Using PET-OMAD-S in UPET 0.3.1, the transverse speed of sound is calculated candidate by candidate until one of the 13 crystals of space group C2 comes within 0.1 km/s of 3.2 km/s. For each candidate, the volume per atom is already known from earlier calculations:

| candidate | volume per atom (Å³) |
|---|---|
| AlAgSiTe2Se2 | 26.75 |
| Ta3NbN4 | 10.66 |
| YSc6GaN8 | 11.37 |
| Li2Al2TeSe3 | 24.40 |
| AlGa3Ag4S8 | 20.88 |
| Mg6TeSe3S2 | 25.90 |
| Ti2WSi2Ge4 | 14.67 |
| Si3GeSnC3 | 13.76 |
| Al2GaIn2Sb4As | 29.73 |
| Ti2WSi3Ge3 | 14.38 |
| ZrHf3Ta2N6 | 11.06 |
| Ta3NbP4 | 15.48 |
| Ga4Cu2P2Se3S | 20.43 |

Guided by earlier results for crystals of space group C2, the search assumes that a larger volume per atom mostly means a lower transverse speed of sound.

Starting with Al2GaIn2Sb4As, the calculation gives 2.2 km/s.

With the result too low, Li2Al2TeSe3 follows, having a smaller volume per atom of 24.40 Å³. It gives 2.1 km/s.

The result for Li2Al2TeSe3 moved away from the target, against the rule of thumb, so volume per atom is not all that counts. The search goes on. Since the value is below the target, a candidate with a smaller volume per atom is chosen: Ta3NbP4, at 15.48 Å³. Its result is 3.2 km/s.

This crystal is the one that was looked for, found after three runs.